I looked for the pressure at which Si3N4 (P6_3/m) has a volume per atom of 9.861 Å³, within 0.030 Å³. The runs used PBEsol in VASP. The calculations can only be done at 0, 4, 8 and 16 GPa, so those are the values to pick from.

At 0 GPa, the result was 10.476 Å³. So far the value is too high. Since pressure lowers the volume per atom, the next setting should be 8 GPa. It gives 10.155 Å³. A straight line through the two latest results hits the target near 15.3 GPa. The nearest setting is 16 GPa, and there the result was 9.874 Å³. This lies within the tolerance of the target. The search took three runs.